For Mo2TeS3 (Imm2), the uniaxial stress depends on the strain along [100] under uniaxial stress. The aim is a uniaxial stress of 2.81 GPa, within 0.30 GPa. We calculate it with PBE+D3(BJ) in VASP. Only the settings -1.6, -0.8, +0.8 and +1.6 % can be computed. Values between them are not available.

We begin at +0.8 %. The result is 1.45 GPa. So far the result is too low. It is known that more stretching needs more tensile stress. The search therefore moves to +1.6 %. The value there is 2.79 GPa. The target of 2.81 GPa is thus met. The search required two runs.